The aim is to find the biaxial strain in the (001) plane at which Li2GaRh (F-43m) has a volume per atom of 13.06 Å³, to within 0.02 Å³. The runs use PBEsol in VASP. We can only run the calculations at -2.4, -1.2, 0, +1.2 and +2.4 %.

At -1.2 %, the first result is 12.82 Å³.

Because stretching a crystal usually gives it more volume and the current value is too low, the next setting to try is +1.2 %. This yields 13.05 Å³. This meets the target of 13.06 Å³ within the tolerance. The search is complete.